**Adjusting biaxial strain in the (0001) plane to reach a target density in InSb (wurtzite)**

The question is at which biaxial strain in the (0001) plane the density of InSb (wurtzite) reaches 5.86 g/cm³, within 0.01 g/cm³. We answer it with PBEsol calculations in GPAW 26.7.0. Only the settings -1.5, -1, -0.5 and 0 % can be used here, so any value in between has to be judged from these runs.

A first calculation at 0 % returns 5.73 g/cm³.

At this point the result is too low. It is known that stretching a crystal usually lowers its density. Following that, the next run uses −1 %, and the value there is 5.82 g/cm³.

The last two runs suggest, by a straight line, a setting of about −1.44 %. At −1.5 %, the closest available, the result is 5.86 g/cm³.

That result is close enough to the target, and the search ends.

The table below lists all runs described above, in the order in which they were made.

| strain (%) | density (g/cm³) |
|---|---|
| 0 | 5.73 |
| −1 | 5.82 |
| −1.5 | 5.86 |